## Finding the biaxial strain in the (0001) plane that gives CdPtF6 (R-3) its target minimum direct gap

We want the biaxial strain in the (0001) plane at which the minimum direct gap of CdPtF6 (R-3) comes to 2.179 eV, give or take 0.005 eV, and we are finding it with PBEsol in GPAW 26.7.0. Only -2.4, -1.2, 0, +1.2 and +2.4 % are open to us as settings for the runs.

We started at 0 % and got 2.233 eV. Since the value is too high and one run can't show the direction, we checked -2.4 % as well, which gives 2.286 eV. The linear estimate from the two most recent runs is about +2.4 %, so we went to the nearest available setting, +2.4 %. That gives 2.176 eV. This is close enough to the target of 2.179 eV, and we stop after three runs.

For reference, the full set of runs follows in the order they were carried out.

| strain (%) | minimum direct gap (eV) |
|---|---|
| 0 | 2.233 |
| -2.4 | 2.286 |
| 2.4 | 2.176 |